Searching crystals of 5 elements for a target effective electron mass

The search asks which of 11 crystals of 5 elements has an effective electron mass of 0.56 mₑ, within 0.03 mₑ. The effective electron mass is calculated with r2SCAN in VASP, one candidate at a time.

Earlier calculations supply the band gap of the candidates, and the table below gathers these values.

```
candidate,band gap (eV)
HfSi2Ge4SnO16 (Cm),2.897
Cd2GeSnAsP3 (P1),0.745
MgZnGa2In2O8 (Pm),2.149
Rb2ZnSeSO6 (R-3m),4.405
CsKNaYCl6 (F-43m),5.673
Zn3CdSi2Ge2O12 (P1),3.248
NaLiHf4Bi2O12 (Pm),3.954
NaCaHfNbO6 (F-43m),3.016
Ba2Sr2ZrHf3O12 (P-1),4.237
SrAgCO3F (P-6m2),2.317
CaAgAuSiS4 (C2),1.132
```

For crystals of 5 elements, earlier results show that the band gap and the effective electron mass mostly rise together, with a larger band gap usually meaning a larger effective electron mass. This pattern guided which candidates were tried.

1. The first candidate is CsKNaYCl6, which gives 1.50 mₑ.
2. That result is too high, so the next candidate is a crystal with a smaller band gap: MgZnGa2In2O8, whose band gap is 2.149 eV. It gives 0.25 mₑ.
3. Drawing a straight line through the two most recent results places the target near a band gap of 3.023 eV. The nearest remaining candidate is NaCaHfNbO6 (3.016 eV), which yields 0.52 mₑ.
4. According to a linear estimate based on the last two results, a band gap of about 3.144 eV should meet the target. Of the remaining candidates, Zn3CdSi2Ge2O12 lies closest at 3.248 eV, and the calculation returns 0.28 mₑ.
5. Contrary to the rule of thumb, Zn3CdSi2Ge2O12 took the value further from the target. The band gap evidently does not decide the outcome by itself, and the search goes on. Being below the target, this calls for a larger band gap. The next candidate is therefore Ba2Sr2ZrHf3O12, whose band gap of 4.237 eV leads to 0.57 mₑ.

This crystal is the one that was looked for, and the search stopped here.